Which of 10 crystals that contain copper has a Fermi velocity of 13.0 ×10⁵ m/s within 0.3 ×10⁵ m/s? To answer this, the Fermi velocity was calculated candidate by candidate using SCAN in VASP. The volume per atom of each candidate, taken from earlier calculations, is listed below.

```
candidate	structure	volume per atom (Å³)
NbCu	WC type	15.0
Mg2CdCu	Heusler	17.4
CoCu2	fluorite	13.8
TiCu	WC type	14.0
InCuAg2	P3m1	17.1
CuAu	P4/mmm	14.1
CuRh2	I4/mmm	12.9
CuAg2	I4/mmm	15.2
TaAl2Cu	P4/mmm	14.4
CuScO2	P4/mmm	10.4
```

Within crystals that contain copper, earlier results link a larger volume per atom to a higher Fermi velocity in most cases. The candidates were chosen on this basis.

First, CuScO2 was calculated. The result is 5.3 ×10⁵ m/s.

The value lies below the target. NbCu, whose volume per atom is larger at 15.0 Å³, was calculated next and gives 5.3 ×10⁵ m/s.

Since the value falls short of the target, Mg2CdCu was taken next because of its larger volume per atom of 17.4 Å³. The result is 12.8 ×10⁵ m/s.

This crystal meets the criterion, and the search stops here.